The question was at which biaxial strain in the (0001) plane the density of TaNbV3Mn (R3m) came to 8.97 g/cm³, within 0.02 g/cm³. This was answered by PBE calculations in GPAW. We could run the calculations at -2, -1, 0, +1 and +2 %, and at no other settings.

A first calculation at 0 % gave 9.06 g/cm³.
Since the value was too high and stretching a crystal usually lowers its density, the setting was moved to +2 %. That run gave 8.88 g/cm³.
Fitting a straight line to the last two runs gave about +1.0 %. The closest setting on hand, +1 %, was run next and gave 8.97 g/cm³.
That met the target within the tolerance. The search was closed after three runs.